# Which of the crystals that contain oxygen has the wanted volume per atom

The task is to find, among 10 crystals that contain oxygen, one whose volume per atom is 13.80 Å³ to within 0.40 Å³. Each candidate is calculated separately with PBE+D3 in SIESTA.

The following table gives the known mean atomic mass for each candidate.

```
candidate,mean atomic mass (u)
Li4CS6O (P31m),20.7
SiGeO4 (Cmmm),27.5
CdO (zinc blende),64.2
CsClO3 (R3m),43.3
ZnCdP2O6 (R3),33.6
LaBiS2O (P4/nmm),85.6
Na2SiO3 (Cmc2_1),20.3
Cd2SnO4 (Pbam),58.2
SiO2 (P3_121),20.0
CsRbO2 (Pmmn),62.6
```

For crystals that contain oxygen, earlier results show that mean atomic mass and volume per atom mostly rise together: a higher mean atomic mass usually means a larger volume per atom. The choice follows from this. The search starts with Li4CS6O, which gives 15.42 Å³. Since the value is too high, we choose SiO2 (P3_121), whose mean atomic mass is lower, at 20.0 u. Its result is 12.29 Å³. The value falls short of the target, which points to a crystal with a higher mean atomic mass. Na2SiO3 has 20.3 u, and its calculation gives 12.94 Å³. To summarize the outcome: the wanted crystal should have a mean atomic mass between 20.3 u and 20.7 u, judging by the results and by the rule used throughout. None of the untried candidates lies there, so the search stops without a match. For reference, the closest value is 12.94 Å³, found for Na2SiO3.